Search for a wanted heat capacity at 300 K among crystals of space group Pm-3m

We look for a crystal with a heat capacity at 300 K of 23.6 J/(K·mol of atoms), within 0.2 J/(K·mol of atoms), among 14 crystals of space group Pm-3m. Candidates are calculated one at a time with PBEsol, using VASP. Earlier calculations give the volume per atom of each candidate, as listed below.

| candidate | volume per atom (Å³) |
|---|---|
| Li8Se3S | 16.9 |
| CsK3Br4 | 38.9 |
| Mg3PbSe4 | 22.9 |
| YRh3B | 14.3 |
| SrCa3Se4 | 26.6 |
| Zr4CN3 | 12.0 |
| LaPb3S4 | 25.8 |
| Ba4TeSe3 | 36.9 |
| VO | 9.7 |
| Na8Se3S | 25.0 |
| La4PSe3 | 27.1 |
| BaPb3F8 | 17.6 |
| BaSr3F8 | 16.8 |
| K8Se3S | 35.9 |

The selection is guided by a trend seen in earlier results for crystals of space group Pm-3m: a larger volume per atom mostly comes with a higher heat capacity at 300 K.

The first candidate is Na8Se3S, and its heat capacity at 300 K comes out at 24.5 J/(K·mol of atoms). That is too high. A candidate with a smaller volume per atom is needed, so Mg3PbSe4 (22.9 Å³) comes next and gives 25.1 J/(K·mol of atoms). With Mg3PbSe4, the value moved away from the target despite the rule of thumb, so the volume per atom is not the whole story. The search carries on from here. Since the value is too high, the next choice is BaSr3F8, with a smaller volume per atom of 16.8 Å³. The result is 23.5 J/(K·mol of atoms). With this result, the search for a crystal near 23.6 J/(K·mol of atoms) is complete.